The target is a Debye temperature of 203 K, within 4 K. There are 13 crystals that contain tellurium to choose from. Each is calculated in turn with SevenNet-l3i5 in SevenNet. The mean atomic mass is known for all candidates. It is listed below.

| candidate | structure | mean atomic mass (u) |
|---|---|---|
| Pb2TeS | P4/mmm | 144 |
| In2TeO2 | I4/mmm | 78 |
| Zn2Cd2TeSe3 | Pmm2 | 90 |
| In2SnTe | I-42d | 119 |
| ScAlCdTe4 | I-4 | 99 |
| ScCuTe2 | P3m1 | 91 |
| SrZrAg2Te4 | Cmm2 | 113 |
| ZnCu2GeTe2Se2 | P1 | 85 |
| ZnCd3Te2SeS | Pm | 96 |
| GaIn2Te2Se | P3m1 | 106 |
| Sc2Ge3Te3Se3 | C2/m | 84 |
| MgZnCd3Te5 | Cm | 106 |
| CrCoTe2 | P-3m1 | 92 |

We choose candidates using a trend in earlier results for crystals that contain tellurium. In these, the Debye temperature is mostly lower when the mean atomic mass is higher.

The first candidate is ScAlCdTe4. Its Debye temperature comes out at 153 K.

This is under the target. Next is Sc2Ge3Te3Se3, with a lower mean atomic mass of 84 u. The result is 241 K.

By a linear estimate, the target needs a mean atomic mass of about 90 u. Among the remaining crystals, Zn2Cd2TeSe3 is closest at 90 u. Its result is 196 K.

This is too low, so the next candidate has a lower mean atomic mass: ZnCu2GeTe2Se2, with 85 u. It gives 212 K.

The search ends without a match. From the results so far and the search rule, the wanted crystal should have a mean atomic mass between 85 u and 90 u. No untried candidate lies in that range. The closest result was that of Zn2Cd2TeSe3, at 196 K.